The question is at which strain along [111] under uniaxial stress the volume per atom of AlN (zinc blende) reaches 10.77 Å³, within 0.01 Å³. Calculations with PW91 in SIESTA answer it. Calculations are available only at 0, +0.8, +1.6 and +2.4 %, so the answer must be chosen from these settings.

In the first run, at 0 %, the value obtained is 10.72 Å³. Because stretching a crystal usually gives it more volume, a value that is too low calls for a move to +1.6 %. That setting gives 10.84 Å³.

A linear estimate from the last two results puts the target at about +0.67 %, so the run is made at +0.8 %, the closest setting available, and gives 10.78 Å³. With this result inside the tolerance, the search stops.